Calculations with PBE in VASP 6.6.1 are used to find a suitable share of La replaced by Lu for LaTe3 (single layer). The target is a mean nearest-neighbour distance of 3.0871 Å. The tolerance is 0.0050 Å. Calculations are restricted to the settings 0, 25, 50, 75 and 100 %.

The first run is at 50 %. It gives 3.1089 Å. The result lies above the target. The direction of change is not yet known. The next run, at 0 %, gives 3.1942 Å. The last step went in the wrong direction. The next run is at 100 %, on the other side. It gives 3.0854 Å. The target of 3.0871 Å is reached within the tolerance. The search stops after three runs. Interpolation gives about 96.4 % as the setting for exactly 3.0871 Å.